The biaxial strain in the (100) plane at which Cd3SeS2 (Cm) reaches a given density

At what biaxial strain in the (100) plane does the density of Cd3SeS2 (Cm) come to 5.16 g/cm³, within 0.01 g/cm³? This is answered by calculations with PBEsol, carried out in VASP. Calculations exist at -2.25, -1.5, -0.75 and 0 %. Settings in between were not run.

A first run is made at -1.5 %. It gives 5.19 g/cm³. Because stretching a crystal usually lowers its density, a value that is too high tells us which side to search next. The next setting is 0 %, with a result of 5.13 g/cm³. A linear estimate from the last two runs gives about -0.75 %. The next run is therefore at -0.75 %, the nearest available setting, and the result is 5.16 g/cm³. The result is within the tolerance, so the search stops here.